Sought is the biaxial strain in the (001) plane that brings the mean nearest-neighbour distance of W2MoN3 (Imm2) to 2.147 Å, to within 0.001 Å, as calculated with PBEsol in VASP 6.6.1. Only the following settings are available: -1.2, 0, +1.2 and +2.4 %.

To begin, 0 % is tried, giving 2.156 Å. The value so far is too high. Since stretching a crystal usually moves its atoms apart, the next setting is -1.2 %, which gives 2.147 Å. The search therefore ends here, after two runs, with a result close enough to 2.147 Å.